## Selection by bulk modulus among crystals with the Heusler structure that contain silver

Among 10 crystals with the Heusler structure that contain silver, one with a bulk modulus of 191.8 GPa, within 4.0 GPa, is sought. The bulk modulus is calculated for one candidate at a time at the PET-OMat-S level with UPET. Earlier calculations provide the formation energy of every candidate, and these values are collected below.

```
candidate  formation energy (eV/atom)
Ni2AgSn                        -0.052
AlCu2Ag                        -0.075
Al2CoAg                        -0.185
LiAgPd2                        -0.222
Sc2CuAg                        -0.256
CuAgPd2                        -0.031
TaCo2Ag                         0.109
Li2AgSn                        -0.322
Li2TlAg                        -0.239
In2NiAg                         0.038
```

Candidates are selected on the basis that, for crystals with the Heusler structure that contain silver, earlier results mostly link a higher formation energy with a higher bulk modulus.

Calculation of the first candidate, CuAgPd2, gives 132.2 GPa. As the result is too low, TaCo2Ag is calculated next, its formation energy of 0.109 eV/atom being higher. It yields 194.2 GPa. This crystal is therefore the one sought, and the search was ended after two runs.